The study searches 12 crystals of space group I-4 for one with a minimum direct gap of 1.4 eV, within 0.2 eV. We compute the minimum direct gap for one candidate after another, using WC in GPAW 26.7.0. Before these calculations, we relax the crystal structures with r2SCAN.

We start from the mean atomic mass, which the table gives for each candidate.

| candidate | mean atomic mass (u) |
|---|---|
| SrCaGaSbO6 | 41.52 |
| YScV2O8 | 30.31 |
| Cu2GePbS4 | 66.90 |
| SiGe5N8 | 35.95 |
| SrCaTaGaO6 | 47.44 |
| Al4InSb4P | 74.08 |
| AlPO4 | 20.33 |
| AlGaAg2S4 | 55.09 |
| SrCdSn2P4 | 70.17 |
| AlPS4 | 31.03 |
| Hf2SiGeO8 | 48.81 |
| AlNO4 | 17.50 |

The choice follows a trend in earlier results for crystals of space group I-4: a higher mean atomic mass usually comes with a smaller minimum direct gap.

Hf2SiGeO8 comes first and gives 4.7 eV.

The result exceeds the target. We therefore pick Al4InSb4P, whose mean atomic mass is higher at 74.08 u, and obtain 1.2 eV.

This crystal meets 1.4 eV, and the search concludes.